Search over biaxial strain in the (001) plane for a chosen mean nearest-neighbour distance of Nb3VO8 (Cmmm)

The question is at which biaxial strain in the (001) plane the mean nearest-neighbour distance of Nb3VO8 (Cmmm) reaches 1.999 Å, within 0.002 Å. This is answered by calculations with PBE in VASP 6.6.1. The available settings are limited to -3, -2, -1 and 0 %.

The first run, at 0 %, gives 2.014 Å.
The value so far is too high. Since stretching a crystal usually moves its atoms apart, the next run uses −2 %, which gives 1.993 Å.
The linear estimate based on the last two points is about −1.4 %. Since −1 % is the nearest setting that can be used, it was run next and yields 2.004 Å.
No available setting reaches the target of 1.999 Å within tolerance. It is bracketed by the neighbouring settings −2 % and −1 %, of which −1 % is closer, with 2.004 Å. From a straight line between the two results, the target would be met at about −1.5 %.